The aim was to find the strain along [1-100] under uniaxial stress at which the volume per atom of SnC (P6_3mc) reached 16.70 Å³, within 0.03 Å³. This was answered with PET-OMat-S calculations in UPET. Only the settings -3, -1.5, 0, +1.5 and +3 % were available for the runs.

A first run at 0 % gave 16.40 Å³.

Because stretching a crystal usually gives it more volume and the value so far was too low, the setting +1.5 % was tried next. It gave 16.56 Å³.

From the last two runs, a linear estimate pointed to about +2.8 %. At +3 %, the nearest setting available, the result was 16.72 Å³.

The value lay within the tolerance, which ended the search.

The table below records every run in the order in which it was carried out.

| strain (%) | volume per atom (Å³) |
|---|---|
| 0 | 16.40 |
| 1.5 | 16.56 |
| 3 | 16.72 |